This search covers 15 crystals of four elements, and the aim is a band gap of 4.318 eV within 0.100 eV. Candidates are calculated one by one with HSE12 in VASP. Structures used here come from an earlier relaxation with r2SCAN.

For every candidate, the known mean atomic mass is given in the following table.

\begin{tabular}{lrr}
\hline
candidate & structure & mean atomic mass (u) \\
\hline
AlCd2AgSe4 & Amm2 & 84 \\
Ni4WMo3O16 & C2 & 40 \\
CdSnAsP & I2\_12\_12\_1 & 84 \\
Ni4WMo3Se16 & C2 & 82 \\
MgSnAsP & I2\_12\_12\_1 & 62 \\
SiSnPb2Sb4 & I-4 & 131 \\
In4CdP4Se & R3m & 77 \\
AlGaB2N4 & R3m & 22 \\
MgAl2AgAu2 & P-3m1 & 97 \\
ZnSnAsP & I2\_12\_12\_1 & 72 \\
Al2Ga4Sb3As3 & P3m1 & 77 \\
Ni4WMo3S16 & C2 & 51 \\
ZnCu2GeSe4 & I-42m & 73 \\
Ga4In2Sb3As3 & P3m1 & 92 \\
Al2TeSeS & Cc & 59 \\
\hline
\end{tabular}

Guiding the choice is a trend seen in earlier results for crystals of four elements, where a higher mean atomic mass mostly goes with a smaller band gap.

Starting with MgAl2AgAu2, the calculation gives 0.000 eV.

The value lies below the target, so the search turns to a lower mean atomic mass and takes Ni4WMo3O16, at 40 u. This gives 3.486 eV.

Drawing a straight line through the two latest results gives a mean atomic mass of about 26 u. Among the remaining crystals, AlGaB2N4 (22 u) is nearest, with a result of 4.387 eV.

Thus the crystal being looked for is found after three runs.